Calculations with PET-OMAD-S, performed in UPET, are used to determine the biaxial strain in the (100) plane at which TiTaV2C4 (P2/c) attains a mean nearest-neighbour distance of 2.096 Å, to within 0.001 Å. The set of settings at which calculations were possible is limited to -1.5, -0.75, 0, +0.75 and +1.5 %.

At 0 %, the initial run yields 2.090 Å. Given that the present result is too low, and given that stretching a crystal usually moves its atoms apart, the appropriate next setting is +0.75 %. It gives 2.097 Å. The target is thus reached within the tolerance, and the search ends here. An interpolation between the runs places the exact value of 2.096 Å at approximately +0.643 %.